The question is at what strain along [010] under uniaxial stress the mean nearest-neighbour distance of AlGaO3 (C2/m) equals 1.808 Å, give or take 0.001 Å. Each run is a MACE-MPA-0+D3(BJ) calculation in MACE. The available settings are -3, -1.5, 0, +1.5 and +3 %, and no others.

At +3 %, the result is 1.819 Å.
The value so far is too high. Since stretching a crystal usually moves its atoms apart, the next setting to try is 0 %. It gives 1.812 Å.
Drawing a straight line through the last two results gives roughly -1.7 %. The nearest setting we can use is -1.5 %, and it gives 1.808 Å.
Good enough. The search is finished.